Here the goal is a transverse strain of 0.24 % for SrPt2As2 (P4/nmm), within 0.05 %, and the setting to vary is strain along [100] under uniaxial stress. All runs use PET-MAD-S 1.6 in UPET. The available runs are at -1.5, -0.75, +0.75 and +1.5 %, and computing at any other setting was not possible.

First try: -1.5 %, which gives 0.47 %.

The value so far is too high. Since a crystal that is stretched in one direction usually shrinks across it, the next setting to try is -0.75 %, which gave 0.23 %. That is within tolerance of the target, so the search stops here.